Which biaxial strain in its plane gives GaInTeSe (single layer) the wanted band gap

At what biaxial strain in its plane does the band gap of GaInTeSe (single layer) come to 1.83 eV within 0.01 eV? I determined this with PBE0@PBE calculations in GPAW 26.7.0. The crystal structures were relaxed beforehand with PBEsol, not with the method used here. The available runs cover -1.2, 0, +1.2 and +2.4 % and nothing in between.

I start at 0 % and get 1.79 eV.

Since the result is too low and one point gives no direction, I add a run at -1.2 %. It gives 1.75 eV.

By a linear estimate from the last two runs, the target lies near +1.2 %. I run the closest available setting, +1.2 %, and get 1.83 eV.

That is within the tolerance, so I ended the search here after three runs.